The question here is which share of Si replaced by Ge gives ZrTiPd2Si4 (Pm) a lattice parameter a of 4.887 Å, within 0.002 Å, and we settled it with PBEsol calculations in VASP 6.6.1. The available runs are restricted to 0, 6.25, 12.5 and 25 %, and intermediate settings were not computed.

Starting at 0 %, we obtain 4.842 Å. With the first run at an extreme setting giving too low a value, there was only one way to go, and 6.25 % was run next, giving 4.854 Å. From a straight line through the two latest points, the target should lie at about 23.4 %. The closest setting, 25 %, gives 4.888 Å. That is close enough to the target, 4.887 Å, and the search stops here after three runs.